## Estimated Vickers hardness among crystals that contain phosphorus

Among 10 crystals that contain phosphorus, one is sought whose estimated Vickers hardness equals 4.47 GPa, to within 0.09 GPa. Candidates are calculated one after another with PET-OMat-S+D3(BJ), using UPET.

The formation energies of the candidates are known from previous calculations and are given below.

| candidate | formation energy (eV/atom) |
|---|---|
| AlGaSbP (Pmm2) | -0.2155 |
| AlGaInP3 (Cm) | -0.3695 |
| InBAsP (R3m) | 0.1356 |
| Ga2B2Sb2AsP (Pm) | 0.1765 |
| Ga4In4Sb4AsP3 (P3m1) | -0.1380 |
| GaInP2 (P3m1) | -0.2554 |
| Al5AsP4 (Imm2) | -0.5424 |
| Al2InSbP2 (Imm2) | -0.2820 |
| Ga5AsP4 (Imm2) | -0.3783 |
| Ga5InP6 (Cm) | -0.3520 |

Earlier results for crystals that contain phosphorus show that those with a higher formation energy mostly have a lower estimated Vickers hardness, and this tendency guides the choice of candidates.

1. The first candidate is AlGaInP3, and its estimated Vickers hardness comes out at 6.15 GPa.
2. The value lies above the target. The next candidate is therefore Ga4In4Sb4AsP3, with a higher formation energy of -0.1380 eV/atom, and its calculation yields 4.07 GPa.
3. A linear estimate based on the last two calculations gives a formation energy of approximately -0.1825 eV/atom. The search continues with AlGaSbP, whose formation energy of -0.2155 eV/atom is the nearest available, and obtains 5.47 GPa.

Taken together with the guiding rule, the results place the formation energy of the desired crystal between -0.2155 eV/atom and -0.1380 eV/atom, in keeping with the target of 4.47 GPa. No candidate yet to be examined has a formation energy in this range, and the search therefore concluded without a result. Of the crystals computed, Ga4In4Sb4AsP3 came closest, with 4.07 GPa.